Calculations with LAK, carried out in VASP 6.6.1 for one candidate after another, are used to find which of 11 crystals of four elements has a minimum direct gap of 1.60 eV within 0.05 eV. Geometries were taken from an earlier relaxation with PBE+D3(BJ).

The following table gives the mean atomic mass, known already, for all candidates.

| candidate | mean atomic mass (u) |
|---|---|
| Sc2Sb2Te3S3 (Cm) | 81 |
| Mo2Te2SeS (P3m1) | 93 |
| ZrSn3Se4S4 (P3m1) | 74 |
| W3MoSe6S2 (Pm) | 99 |
| WMoTeS3 (P3m1) | 84 |
| WMoTe2S2 (Cm) | 100 |
| W2MoSeS5 (Cm) | 78 |
| Ba2SnPbF8 (P4mm) | 63 |
| GaAgH4O4 (P2/m) | 25 |
| BiSb3Te3Se3 (Pm) | 119 |
| In4TeSe2S (Pm) | 97 |

In the search that follows, one guide is the trend seen earlier for crystals of four elements: where the mean atomic mass is higher, the minimum direct gap is mostly smaller.

For Mo2Te2SeS, the first candidate, the calculation gives 0.30 eV.

This is too low, so a crystal with a lower mean atomic mass comes next: Ba2SnPbF8, with 63 u. It gives 3.81 eV.

According to a straight line through the two most recent results, the target corresponds to a mean atomic mass of about 82 u. Of the crystals not yet calculated, Sc2Sb2Te3S3, with 81 u, lies nearest, and it gives 1.05 eV.

A straight line through the last two results puts the target at a mean atomic mass of about 77 u. Of the crystals left, W2MoSeS5 comes nearest, at 78 u, and gives 1.58 eV.

Here the target of 1.60 eV is met, and the crystal in question has been found after four runs.